## Choosing the strain along [0001] under uniaxial stress to tune the mean nearest-neighbour distance of Ti5Ga4 (P6_3/mcm)

Using MACE and MACE-MPA-0, we sought the strain along [0001] under uniaxial stress at which the mean nearest-neighbour distance of Ti5Ga4 (P6_3/mcm) comes to 2.651 Å, with a tolerance of 0.001 Å. The calculations are limited to 0, +1, +2 and +3 %.

At 0 %, the starting value is 2.644 Å. The value so far is too low. Since stretching a crystal usually moves its atoms apart, the next setting is +1 %, which gives 2.651 Å. The target, 2.651 Å, is met within tolerance, and the search ends.